The aim is to find the biaxial strain in the (0001) plane at which Mg4Zn3O7 (R-3m) has a band gap of 2.566 eV, within 0.008 eV. Each run is an r2SCAN calculation in the unnamed plane-wave code. Only -1.2, 0, +1.2 and +2.4 % are possible as settings for the runs.

At 0 %, the first value is 2.672 eV. This is above the target, and one run cannot tell which way to move. A second run at +2.4 % gives 2.561 eV. At +2.4 % the 2.566 eV target is reached, with 2.561 eV. That took two runs. Between the runs, the value would be exactly 2.566 eV at about +2.29 %, by interpolation.